Selecting from crystals of space group Cm by net spin moment per atom

r2SCAN calculations in the unnamed code, one candidate at a time, are used to find which of 11 crystals of space group Cm has a net spin moment per atom of 1.31 μB to within 0.04 μB. Geometry relaxation was done separately, with PBEsol.

Earlier calculations give the density of states near the Fermi level of each candidate:

```
candidate  DOS within 0.2 eV of the Fermi level (states/eV per atom)
Co2NiCu                                                        0.909
Co2Ni3Cu2                                                      0.894
Ti3CrCN3                                                       0.263
Fe3CoNiPd                                                      0.751
Co3Ni3Pd4                                                      1.012
Co2CuAg                                                        0.637
CrW2MoN4                                                       0.441
FeCo2NiB2                                                      0.680
InCo2Cu                                                        0.636
Co3Rh2Ir                                                       0.938
TaCrN2                                                         0.488
```

Earlier results for crystals of space group Cm show that those with a higher density of states near the Fermi level mostly have a larger net spin moment per atom. This guides the choice of the next candidate.

1. Run 1, Ti3CrCN3: 0.20 μB.
2. Too low, so a crystal with a higher density of states near the Fermi level is next: Co2Ni3Cu2 (density of states near the Fermi level 0.894 states/eV per atom). It gives 0.79 μB.
3. To bring the value up, Co3Rh2Ir is chosen for its higher density of states near the Fermi level (0.938 states/eV per atom). Result: 1.28 μB.

This crystal meets the target within the tolerance. The search stops here.